Which of these 9 crystals that contain indium has a bulk modulus of 61.69 GPa, within 4.00 GPa? I calculated the bulk modulus one candidate at a time with SevenNet-l3i5 in SevenNet 0.13.0. From earlier calculations, the formation energy of each candidate is already known:

```
candidate           formation energy (eV/atom)
AlInCu2O4 (P-3m1)                       −1.518
HfIn2CdO6 (P-6m2)                       −1.803
AlGa3In2As6 (P3m1)                      −0.315
Al2In4As3N3 (P3m1)                      −0.019
In2NiPdSn4 (P-3m1)                      −0.214
Ca2In2O5 (I4/mmm)                       −1.693
AlGa2In2As2P3 (Cm)                      −0.363
Al2GaInO6 (Cm)                          −2.313
Mg2InN (R-3m)                           −0.437
```

Earlier results for crystals that contain indium show that those with a higher formation energy mostly have a lower bulk modulus. That guides which candidate to try. The first run is for AlGa3In2As6: 55.38 GPa. Too low. Going to a lower formation energy, I picked Mg2InN (−0.437 eV/atom), which gives 59.52 GPa. This result fits, so this crystal is the answer and the search ends.